To find a crystal among 13 crystals with the rock-salt structure with a bulk modulus of 66.5 GPa to within 5.0 GPa, sequential PBEsol calculations were carried out in VASP. The mean nearest-neighbour distance of each candidate, known from earlier calculations, is listed below.

```
candidate	mean nearest-neighbour distance (Å)
GaAs	2.65
InTe	3.08
CsI	3.82
TbBi	3.14
TiAs	2.56
GaTe	2.90
LiF	2.00
SnTe	3.15
SmS	2.84
CsF	2.98
ZrGe	2.71
GaN	2.11
NiS	2.33
```

Among crystals with the rock-salt structure, a larger mean nearest-neighbour distance had mostly gone with a lower bulk modulus in earlier results, and this was used to select the next candidate. For ZrGe, calculated first, the bulk modulus came out as 120.3 GPa. The value lay above the target, and the search moved to a larger mean nearest-neighbour distance. The candidate TbBi, with a mean nearest-neighbour distance of 3.14 Å, gave 52.7 GPa. From a straight line through the two latest results, the target was expected near a mean nearest-neighbour distance of 3.05 Å. We therefore calculated InTe, with 3.08 Å, and obtained 48.8 GPa. The result for InTe moved away from the target, contrary to the rule of thumb, so the mean nearest-neighbour distance did not determine the outcome alone. The search continued. Since the value fell short of the target, the next candidate was chosen with a smaller mean nearest-neighbour distance. The calculation for CsF (2.98 Å) yielded 26.1 GPa. With CsF, the result moved in the wrong direction, which indicated that the mean nearest-neighbour distance was not all that counted. Further candidates were calculated. Since the value fell short of the target, the next candidate was chosen with a smaller mean nearest-neighbour distance. The calculation for SmS (2.84 Å) yielded 67.5 GPa. The search among crystals ended here, as this candidate matched the target within the tolerance.